Which biaxial strain in the (110) plane brings the volume per atom of BaCaTi2O6 (P4/mmm) to 11.71 Å³? We accept results within 0.02 Å³. Each run is done with LAMMPS at the rigid-ion Morse level. The list of possible settings is fixed: -2.4, -1.6, -0.8 and 0 %. Runs at other settings are not possible.

The search begins at 0 %, with a result of 12.11 Å³. The last result is too high. The relevant physics is that stretching a crystal usually gives it more volume. -0.8 % lies on the side this suggests. Its result is 11.98 Å³. From a linear estimate, the target lies at about -2.46 %. We pick -2.4 %, the nearest available setting, and get 11.71 Å³. The result falls within the tolerance. The search is done, with three runs in total.